### The pressure required for a chosen density in Cu2P2O7 (C2/m)

Our task is to locate the pressure that brings the density of Cu2P2O7 (C2/m) to 4.232 g/cm³, within 0.020 g/cm³, by means of SevenNet-l3i5 calculations in SevenNet 0.13.0. Only the settings 0, 3, 6 and 12 GPa may be used for runs. Intermediate values are not accessible.

Starting at 0 GPa, we obtain 3.917 g/cm³.

We know from physics that pressure raises the density. With the present value too low, the appropriate next setting is 3 GPa, and the calculation there gives 4.101 g/cm³.

A straight line through the last two runs reaches the target at about 5.1 GPa. The nearest available setting is 6 GPa, which gives 4.229 g/cm³.

This agrees with the target within the tolerance, and the search concludes.